We looked for a crystal with an ionisation energy of 8.540 eV, within 0.100 eV, among 11 films with (11-20) faces. Each candidate was calculated in turn with HSE06@PBE in GPAW 26.7.0. All structures used here had first been relaxed with PBEsol.

The band gap of each candidate was known from earlier calculations and is listed in the following table.

```
candidate         crystal structure                    film  band gap (eV)
GaInS3(11-20)                   R3c                  12.7 Å          2.438
Al2GaSb3(11-20)                   –  9 Å, Sb at the surface          1.188
AlGaSbP(11-20)                  R3m                   4.1 Å          2.315
AlBiO3(11-20)                   R3c                   8.0 Å          3.257
BaPbS2(11-20)                  R-3m                   8.7 Å          2.717
AlGaInAs3(11-20)               P3m1                   6.2 Å          0.898
MgZnTe2(11-20)                  R3m                  11.0 Å          2.744
CdPbS2(11-20)                  R-3m                   8.0 Å          2.021
InF3(11-20)                    R-3c                  13.5 Å          5.154
LiInS2(11-20)                   R3m                   7.5 Å          3.496
BaTaSbO6(11-20)                P312                   8.1 Å          4.178
```

Among films with (11-20) faces, a larger band gap had mostly gone with a higher ionisation energy in earlier results. The choice of candidates followed this trend. The first candidate was AlGaSbP(11-20), whose ionisation energy came out at 5.708 eV. The result fell short of the target, and a candidate with a larger band gap was chosen, BaTaSbO6(11-20) at 4.178 eV. This gave 8.540 eV. This crystal was therefore the one sought, and the search ended after two runs.